The task is to identify, among 14 crystals of space group P4/mmm, a crystal whose elastic constant C11 equals 209 GPa within 8 GPa. Calculations are performed with PET-OMat-S in UPET for one candidate at a time. The following table lists the volume per atom of each candidate, as known from earlier calculations.

| candidate | volume per atom (Å³) |
|---|---|
| Al4Co4NiRu | 11.9 |
| Sr2NiOsO6 | 12.7 |
| CoNiGe4 | 15.2 |
| Al7Pb | 18.9 |
| NiRuGe2 | 13.5 |
| HfZn2Al | 16.5 |
| NaAuCl2 | 22.3 |
| Mn3FePt12 | 15.1 |
| SrHfBi2Sb4 | 28.5 |
| Mn2ZnAl | 13.4 |
| PtIrSi2 | 14.0 |
| ScAl2GaN4 | 9.7 |
| TiAl4Ag2Mo | 16.0 |
| CoPdSi2 | 12.5 |

Among crystals of space group P4/mmm, a larger volume per atom has in earlier results mostly gone together with a lower elastic constant C11. The search uses this to decide which candidate to try.

The search starts with SrHfBi2Sb4, whose elastic constant C11 is calculated to be 71 GPa.

Because the last result is too low, we move to Al7Pb, whose volume per atom of 18.9 Å³ is smaller. The calculation yields 71 GPa.

Since the result lies below the target, we turn to a crystal with a smaller volume per atom, namely CoPdSi2 at 12.5 Å³. It gives 206 GPa.

This crystal thus meets the target within the tolerance, which concludes the search after three runs.